Using PBEsol in ABINIT, I searched for the biaxial strain in the (0001) plane at which the density of LiInTe2 (P3m1) equals 4.863 g/cm³, within a tolerance of 0.009 g/cm³. Please keep in mind that the runs are restricted to 0, +0.75, +1.5 and +2.25 %.

At 0 %, the first calculation gave 4.892 g/cm³. It is known that stretching a crystal usually lowers its density. As the value was too high, the next run used +1.5 %, and the result was 4.803 g/cm³. A linear estimate based on the last two runs gives about +0.49 %, so I took the nearest available setting, +0.75 %. It gave 4.846 g/cm³. I was not able to find a setting that reaches the target. The results for 0 % and +0.75 %, which are adjacent among the available settings, bracket 4.863 g/cm³ without either being within the tolerance. The closest result is that of +0.75 %, 4.846 g/cm³. On a straight line between the two, the target would be reached at about +0.47 %.